We look for a crystal among 10 crystals of space group I4/mcm whose band gap is 3.862 eV, to within 0.100 eV. Candidates are calculated one by one with GLLB-SC in GPAW. The atomic positions and cell shapes were taken from a prior relaxation with r2SCAN. The following table lists the known mean atomic mass of each candidate.

<table>
<tr><th>candidate</th><th>mean atomic mass (u)</th></tr>
<tr><td>CaTiO3</td><td>27</td></tr>
<tr><td>CdPbSe2</td><td>119</td></tr>
<tr><td>GaTlTe2</td><td>132</td></tr>
<tr><td>KSn2Br5</td><td>85</td></tr>
<tr><td>RbInTe2</td><td>114</td></tr>
<tr><td>GaTlS2</td><td>85</td></tr>
<tr><td>NaInTe2</td><td>98</td></tr>
<tr><td>GaTlSe2</td><td>108</td></tr>
<tr><td>InTlTe2</td><td>144</td></tr>
<tr><td>InTlS2</td><td>96</td></tr>
</table>

In earlier results for crystals of space group I4/mcm, the band gap was mostly smaller when the mean atomic mass was higher. The next candidate is chosen with this in mind.

1. The search begins with RbInTe2, and the result is 2.128 eV.
2. The value lies below the target. The next candidate, KSn2Br5, has a lower mean atomic mass of 85 u and yields 3.913 eV.

This crystal is the one the search was for. It took two runs to find it.